The question is which of 12 crystals of space group Cc has a Young's modulus of 74.78 GPa, within 1.00 GPa. The Young's modulus is calculated with GFN1-xTB in tblite 0.8.0, one candidate at a time.

The following table gives the volume per atom of the candidates. These values come from earlier calculations.

| candidate | volume per atom (Å³) |
|---|---|
| Ga2InAsP2 | 23.64 |
| Si2PbN4 | 12.37 |
| Si2Ge3Sn | 24.41 |
| Al3AsP2 | 21.42 |
| AlGaInP3 | 23.06 |
| Al2GaAs3 | 22.42 |
| In4AsP3 | 26.94 |
| Al3As2P | 21.49 |
| In3AsP2 | 27.02 |
| Al2AsP | 21.44 |
| AlGaInAs3 | 23.51 |
| Cu3I2Br | 27.99 |

The choice of candidates relies on earlier results for crystals of space group Cc. There, the Young's modulus mostly falls as the volume per atom rises. Those with a larger volume per atom mostly have a lower Young's modulus. The first candidate is Al3As2P. Its Young's modulus comes out as 82.74 GPa. Since the value is too high, Al2GaAs3 follows. Its volume per atom of 22.42 Å³ is larger. The calculation gives 74.46 GPa. This crystal matches the target of 74.78 GPa. The search is complete after two runs.